**Screening crystals that contain oxygen for a given band gap**

A band gap of 2.544 eV, within 0.100 eV, is the target. The 12 candidates are crystals that contain oxygen, and each is calculated individually with BLYP in the unnamed plane-wave code.

Each candidate's mean atomic mass is already available. The values are given below.

```
candidate	mean atomic mass (u)
LiTaO3 (cubic perovskite)	47
Ba2ZrTiO6 (Fm-3m)	51
Sr2HfTiO6 (P4/mmm)	50
KLiTa2O6 (Fm-3m)	50
Sr2ZrTiO6 (I4/m)	41
ZrO2 (I4_1/amd)	41
Ca2ZrTiO6 (I4/m)	32
Zn3CdO4 (Pm)	47
LaAgO2 (P6_3/mmc)	70
MgSiO3 (R-3)	20
KTaO3 (cubic perovskite)	54
AlPO4 (I-4)	20
```

Earlier results for crystals that contain oxygen point to a relation between mean atomic mass and band gap. A higher mean atomic mass mostly comes with a smaller band gap. The search is guided by this relation.

1. The first candidate, LiTaO3, gives 2.362 eV.
2. A result that is too low calls for a lower mean atomic mass. The candidate Sr2ZrTiO6 has 41 u. It yields 2.583 eV.

Sr2ZrTiO6 gives 2.583 eV, which meets the target. In total, two runs were needed.